Goal: a minimum direct gap of 1.824 eV, within 0.050 eV, among 10 crystals that contain phosphorus. Method: HSE06 in VASP, applied to one candidate after another. These calculations use structures that were relaxed with PBEsol. The candidates and their known mean atomic mass:

| candidate | mean atomic mass (u) |
|---|---|
| KIn3P2Te2 (P-4m2) | 88 |
| CaBe2P2 (P-3m1) | 24 |
| Al6PN5 (Cm) | 22 |
| Al3In2P5 (R3m) | 47 |
| Al2In3As2P3 (Imm2) | 64 |
| CsZn4AsP2 (P4/mmm) | 66 |
| AlIn2Sb2P (Cm) | 89 |
| Al2Ga3As2P3 (Imm2) | 51 |
| Al2Ga2AsP3 (P3m1) | 45 |
| B5As2P3 (R3m) | 30 |

The trend holds within crystals that contain phosphorus. Earlier results link a higher mean atomic mass to a smaller minimum direct gap in most cases. So the mean atomic mass guides the choice.

Starting with KIn3P2Te2, we obtain 1.278 eV.

Too low. The next choice is CsZn4AsP2, whose mean atomic mass is lower, at 66 u. Its result is 1.019 eV.

This goes against the rule of thumb: CsZn4AsP2 lies further from the target. The mean atomic mass alone does not decide the outcome. We go on. We are below the target. We pick a crystal with a lower mean atomic mass. That is Al2Ga2AsP3, with 45 u, and it gives 2.208 eV.

Drawing a straight line through the last two results gives about 52 u for the mean atomic mass. Of those left, Al2Ga3As2P3 (51 u) is nearest: 2.225 eV.

The result for Al2Ga3As2P3 moved away from the target, against the rule of thumb. So the mean atomic mass is not all that counts. The search continues. We are above the target. We pick a crystal with a higher mean atomic mass. That is Al2In3As2P3, with 64 u, and it gives 1.846 eV.

This crystal is the one sought. The search took five runs.